Target: minimum direct gap = 2.535 eV ± 0.080 eV. Candidates: 12 crystals with the half-Heusler structure. Method: TASK in GPAW 26.7.0, one candidate per run. All calculations use structures previously relaxed with r2SCAN.

The mean atomic mass of each candidate is already known and is listed below.

```
candidate  mean atomic mass (u)
TaRuBi                    163.7
TiRuTe                     92.2
ZrTeO                      78.3
LiZnP                      34.4
ZrSeO                      62.1
YPtSb                     135.2
YPtP                      105.0
TaRuAs                    119.0
HfRuTe                    135.7
YNiBi                     118.9
ZrRuTe                    106.6
ZrSO                       46.4
```

Rule from earlier results, limited to crystals with the half-Heusler structure: a higher mean atomic mass mostly goes with a smaller minimum direct gap. This rule guides the choice. The first candidate is YPtP, with a minimum direct gap of 0.182 eV. The result falls short of the target. The next candidate has a lower mean atomic mass: LiZnP (34.4 u), giving 3.018 eV. A linear estimate gives about 46.4 u for the mean atomic mass required. Among the candidates not yet calculated, ZrSO is closest at 46.4 u. Its result is 2.515 eV. With 2.515 eV, ZrSO meets the target of 2.535 eV after three runs.